Among 12 crystals of space group P4/nmm, we look for one with an effective hole mass of 0.461 mₑ, within 0.010 mₑ. Each candidate is calculated in turn, using r2SCAN in GPAW.

From earlier calculations, the candidates have these values of band gap:

| candidate | band gap (eV) |
|---|---|
| BaCdAsF | 1.32 |
| Li6SbAs | 1.30 |
| CaCdPF | 1.61 |
| Mg4SiGe | 0.43 |
| NaCuS | 0.84 |
| CaMnSbF | 0.68 |
| NaAgSe | 0.73 |
| NaMnBi | 0.78 |
| BaMnSbF | 1.08 |
| Pb2SeS | 0.59 |
| BaClF | 5.96 |
| YScN2 | 0.47 |

In earlier results for crystals of space group P4/nmm, candidates with a larger band gap have mostly had a larger effective hole mass, which points the search in a useful direction. We calculate Li6SbAs first and obtain 0.336 mₑ. Since this falls short, we choose a candidate with a larger band gap, namely CaCdPF (1.61 eV). Its result is 0.468 mₑ. That matches 0.461 mₑ within the tolerance, so this crystal is the one sought, found after two runs.